# Which biaxial strain in its plane gives NiCl2 (single layer) the right film height

The question here is at which biaxial strain in its plane the film height of NiCl2 (single layer) reaches 2.61 Å, within 0.01 Å. We'll answer it with r2SCAN calculations in the unnamed plane-wave code. The runs are limited to -1.2, 0, +1.2 and +2.4 %, with nothing in between.

We start at 0 % and get 2.64 Å.

That's too high, and from one run we can't tell which way to go, so we try +2.4 %. It gives 2.58 Å.

From a straight line through the last two runs, the target should be around +1.2 %. We run at +1.2 %, the nearest available setting, and get 2.61 Å.

So we're within the tolerance, and that ends the search.